# Finding the pressure that gives Mn3SnN (R-3m) the maximum atomic spin moment I want

Which pressure brings the maximum atomic spin moment of Mn3SnN (R-3m) to 2.32 μB, within 0.06 μB, can be answered with LDA calculations in SIESTA, and that is what was done here. The crystal structures were relaxed beforehand with PBE. The calculations can only be done at 0, 4, 8, 12 and 16 GPa, not at values in between.

The first run, at 12 GPa, gives 1.12 μB. That is too low, and since a single run does not show which way to go, a second run was made at 16 GPa, giving 1.03 μB. The direction was wrong, so the search turns around to 4 GPa, where the result is 1.81 μB. Drawing a straight line through the two most recent points puts the target near -3.8 GPa, so the next run is at 0 GPa, the closest setting available, and it yields 2.29 μB. That meets the target within the tolerance, so we can stop here.